Here is a search problem. Which of these 15 crystals that contain lanthanum has an effective electron mass of 0.70 mₑ to within 0.05 mₑ? We answer it with Quantum ESPRESSO 7.5 at the r2SCAN level, one candidate after another. Before these calculations, the crystal structures had been relaxed with PBE. We start from the band gap of the candidates, which earlier calculations provide:

| candidate | structure | band gap (eV) |
|---|---|---|
| LaYCl6 | P-3 | 4.71 |
| LaClO | P4/nmm | 4.97 |
| LaYBr3Cl3 | P-6 | 4.05 |
| LaYCl6 | P-6 | 4.75 |
| LaYBr3Cl3 | P3 | 4.05 |
| LaYAl2O6 | R32 | 5.28 |
| LaYBr6 | P-6 | 3.56 |
| NaLaTi2O6 | Amm2 | 2.65 |
| LaScO3 | P3m1 | 4.00 |
| RbSrLaWO6 | F-43m | 2.62 |
| LaMg2TaO6 | C2/m | 3.44 |
| LaScO3 | P-3m1 | 3.54 |
| LaCl3 | P6_3/m | 5.04 |
| LaScB2O6 | R-3 | 5.28 |
| LaYSc2O6 | P-3m1 | 3.75 |

Earlier results for crystals that contain lanthanum show that those with a larger band gap mostly have a larger effective electron mass. We use this to guide the choice.

1. As a first try we take LaScB2O6. The calculated effective electron mass is 1.74 mₑ.
2. That's above the target. Next is NaLaTi2O6, whose band gap is smaller at 2.65 eV, and it gives 0.86 mₑ.
3. Too high a result points to a smaller band gap, and RbSrLaWO6, at 2.62 eV, is calculated next, yielding 0.69 mₑ.

This crystal fits the target, and the search is done.